### Finding the pressure that gives NaLaTi2O6 (Pmm2) a chosen lattice parameter a

For NaLaTi2O6 (Pmm2), we look for the pressure that brings the lattice parameter a to 3.7932 Å, allowing a tolerance of 0.0030 Å. Each run is an LDA calculation in VASP. For this question, results are available only for 0, 2.5, 5, 7.5 and 10 GPa.

We start with 0 GPa and obtain 3.8184 Å.

The result is too high. Physics helps with the next choice here: pressure usually shortens the lattice parameters. Following this, we move to 5 GPa, which gives 3.7878 Å.

Since the target falls between the values at 0 GPa and 5 GPa, the next run is at 2.5 GPa, between these two settings. We obtain 3.8024 Å.

Since the neighbouring settings 2.5 GPa and 5 GPa give results on either side of the target of 3.7932 Å, and both fall outside the tolerance, the search cannot succeed with the settings available. The nearer result belongs to 5 GPa, at 3.7878 Å. Linear interpolation between the two suggests a setting of about 4.1 GPa.